## Finding the pressure that gives AlInAsP (Pmm2) a chosen density

This page records a search for the pressure at which the density of AlInAsP (Pmm2) comes to 4.282 g/cm³, with a tolerance of 0.006 g/cm³. All runs use PET-OMAD-S in UPET. Any answer must be taken from the settings that can actually be run, which are 0, 0.5, 1 and 2 GPa.

At 2 GPa, the first value obtained is 4.401 g/cm³. The current value is too high. It is known that pressure raises the density, so 0.5 GPa is the sensible next step. The run at 0.5 GPa gives 4.311 g/cm³.

A straight line through the last two runs reaches the target at about 0.02 GPa. The nearest available setting is 0 GPa, which gives 4.279 g/cm³. The result lies within the tolerance, which ends the search after three runs.